Calculations with rev-vdW-DF2 in VASP 6.6.1 are used to find at which biaxial strain in the (0001) plane the density of InSe (P6_3/mmc) equals 5.28 g/cm³, within 0.01 g/cm³. Calculations are available only at -2, -1, 0, +1 and +2 %.

The search begins at +2 %, which gives 5.22 g/cm³. The value found up to this point is too low. Stretching a crystal usually lowers its density, so the search moves to +1 %, where the result is 5.28 g/cm³. That is close enough to the target of 5.28 g/cm³, and the search stops here.